## Determination of the biaxial strain in the (0001) plane at which ZnBeTeSe (P3m1) attains a specified density

The biaxial strain in the (0001) plane at which the density of ZnBeTeSe (P3m1) reaches 5.21 g/cm³, within 0.01 g/cm³, is sought. It is determined by calculations with PBE+D3(BJ) in GPAW. No settings other than -1.5, -0.75, 0, +0.75 and +1.5 % are available for runs.

At 0 %, a value of 5.27 g/cm³ is obtained.

A value that is too high has been obtained up to this point. Given that stretching a crystal usually lowers its density, the next run is made at +1.5 %. The result is 5.15 g/cm³.

A linear estimate from the last two results places the target near +0.75 %. The closest setting available is +0.75 %, which yields 5.21 g/cm³.

With this result inside the tolerance, the search is complete after three runs.